Finding a target Debye temperature among crystals that contain cadmium

Which of 11 crystals that contain cadmium has a Debye temperature of 288 K, within 9 K? We calculate the Debye temperature one candidate at a time with PBE in the unnamed code. From earlier calculations we already know the volume per atom of every candidate. The table collects these values.

| candidate | structure | volume per atom (Å³) |
|---|---|---|
| Cd2As2O7 | C2/m | 14.4 |
| Cd2SnSe3 | P-3m1 | 24.9 |
| Na2CdSi | F-43m | 21.1 |
| ZnCdSnO4 | Pmma | 13.3 |
| Be2CdHgS4 | P3m1 | 19.9 |
| CdS | wurtzite | 26.0 |
| MgZnCd2S4 | Amm2 | 24.9 |
| CdHg3SeS3 | Amm2 | 27.6 |
| InCd3 | Cu3Au type | 24.1 |
| HfCd2SnO6 | R3 | 13.0 |
| Zn3CdSeS3 | Cm | 22.4 |

Earlier results for crystals that contain cadmium show that those with a larger volume per atom mostly have a lower Debye temperature. We use this to guide the choice.

A first calculation for CdS yields 219 K. We need a smaller volume per atom and take Zn3CdSeS3, with 22.4 Å³. It returns 284 K. This meets the target 288 K, so this crystal is the one we look for. The search ends after two runs.